### Search for the share of Mg replaced by Zn that gives MgO (rock salt) a target band gap

The question is at which share of Mg replaced by Zn the band gap of MgO (rock salt) reaches 4.55 eV, within 0.20 eV. Calculations with PBE in PySCF answer it. Each crystal structure was first relaxed with PBEsol. The present values were calculated afterwards. Runs are possible only at the following settings: 0, 25, 50, 75 and 100 %.

A first run at 75 % gives 1.17 eV.

The value is too low. A single run cannot show the direction. So a second run is made at 100 %, giving 0.90 eV.

The last change made things worse. The next setting, 25 %, lies in the opposite direction. It gives 2.22 eV.

The target is still ahead in the same direction. The run at 0 % gives 4.62 eV.

The tolerance is met. The search concludes with four runs in total.